Searching crystals of space group Fm-3m for a wanted shear modulus

Among 12 crystals of space group Fm-3m, the one with a shear modulus of 74 GPa is to be found, to within 2 GPa. The candidates are calculated one at a time in MACE 0.3.16 with MACE-MPA-0+D3(BJ). The formation energy of each candidate is known from earlier calculations and is listed in the following table.

```
candidate,formation energy (eV/atom)
TiSnPb2O6,-2.058
Sr2ZrPbO6,-2.654
Sr2TiPbO6,-2.614
Ba2TiPbO6,-2.617
Sr2ScNbO6,-3.305
Sr2HfPbO6,-2.740
Sr2HfGeO6,-3.106
SrCaTi2O6,-3.352
Sr2ZrPdO6,-2.540
Sr2SnPbO6,-2.159
Ba2ZrPbO6,-2.712
Ba2ZrTiO6,-3.393
```

From earlier results it is known that, for crystals of space group Fm-3m, the shear modulus is mostly lower when the formation energy is higher. This rule, which is limited to crystals of space group Fm-3m, is followed here.

The calculation is first made for Sr2ScNbO6, giving 90 GPa. This result is too high, so a crystal with a higher formation energy is chosen next: Sr2HfGeO6, whose formation energy is -3.106 eV/atom. It gives 106 GPa. With Sr2HfGeO6, the search has moved away from the target, contrary to the rule of thumb. Formation energy is thus only a rough guide, and further candidates are tried. A higher formation energy should bring the value down, so Sr2ZrPdO6 is chosen, with -2.540 eV/atom. Its result is 68 GPa. A linear estimate from the last two results gives a formation energy of about -2.629 eV/atom for the target. Among those left, Ba2TiPbO6 is nearest with -2.617 eV/atom. It gives 77 GPa. The result lies above the target. For this reason Sr2TiPbO6 is taken next, as its formation energy is higher (-2.614 eV/atom). A value of 73 GPa is obtained. With this crystal the target is reached, so no further candidates need to be calculated.